Tuning the volume per atom of CoNi3 (R-3m): a search over biaxial strain in the (0001) plane

To find the biaxial strain in the (0001) plane giving CoNi3 (R-3m) a volume per atom of 9.823 Å³ (tolerance 0.030 Å³), a series of LDA calculations was carried out in VASP. Runs can be carried out at -1.5, 0, +1.5 and +3 %, and nowhere in between.

The search begins at 0 %, which gives 10.029 Å³. At this stage the result is too high. It is known that stretching a crystal usually gives it more volume, so the search moved to −1.5 %, which gave 9.814 Å³. This meets the target within the tolerance, so the search is complete after two runs. An interpolation between the runs puts the point of exactly 9.823 Å³ at roughly −1.44 %.